### Matching a set maximum zone-centre phonon frequency without LO shift for SnSeS (single layer) by varying the biaxial strain in its plane

The aim is to find the biaxial strain in its plane at which the maximum zone-centre phonon frequency without LO shift of SnSeS (single layer) reaches 311 cm⁻¹, to within 2 cm⁻¹. This is determined from calculations with PBEsol in VASP 6.6.1. The settings open to calculation are limited to 0, +1.2, +2.4 and +4.8 %.

A first run at 0 % yields 326 cm⁻¹. A value above the target from the first run, taken at an end of the range, leaves only one direction open. Next in that direction is +2.4 %, with a result of 310 cm⁻¹. The result is within the tolerance, and no further runs are needed.